Question: which of 11 crystals with the rock-salt structure has a maximum zone-centre phonon frequency without LO shift of 545.76 cm⁻¹, within 20.00 cm⁻¹? The maximum zone-centre phonon frequency without LO shift is calculated for one candidate at a time with WC in Quantum ESPRESSO. Candidates and their volume per atom from prior calculations:

\begin{tabular}{lr}
\hline
candidate & volume per atom (Å³) \\
\hline
WC & 10.342 \\
InN & 12.563 \\
CsI & 56.307 \\
RbBr & 40.476 \\
NbC & 11.074 \\
CsF & 26.438 \\
PbSb & 30.721 \\
CsCl & 41.322 \\
NaBr & 26.346 \\
CsBr & 46.959 \\
TaC & 11.009 \\
\hline
\end{tabular}

Among crystals with the rock-salt structure, those with a larger volume per atom have mostly had a lower maximum zone-centre phonon frequency without LO shift in earlier results. The choice follows this trend.

First candidate: NaBr, with a maximum zone-centre phonon frequency without LO shift of 135.35 cm⁻¹. Since the value is below the target, TaC follows, with its smaller volume per atom of 11.009 Å³. It gives 554.00 cm⁻¹. That matches the target within tolerance. The search ends with this crystal.